Goal: the share of V replaced by Ta where V (bcc)'s maximum zone-centre vibration frequency comes to 256.60 cm⁻¹, within 5.00 cm⁻¹. Calculations are done with PET-OMAD-S in UPET 0.3.1. We can run the calculation at 0, 25, 50, 75 and 100 % only.

We begin at 0 % and get 269.41 cm⁻¹.

Run one used an end setting and came out too high. That leaves settings on one side only. Next is 50 %, which gives 237.92 cm⁻¹.

Draw a straight line through the last two results. It meets the target near 20 %. So the next run is at 25 %, which gives 256.99 cm⁻¹.

The value lies within the tolerance, so we stop.

The table below lists all runs in the order in which they were made.

| share replaced (%) | max. vibration at Γ (cm⁻¹) |
|---|---|
| 0 | 269.41 |
| 50 | 237.92 |
| 25 | 256.99 |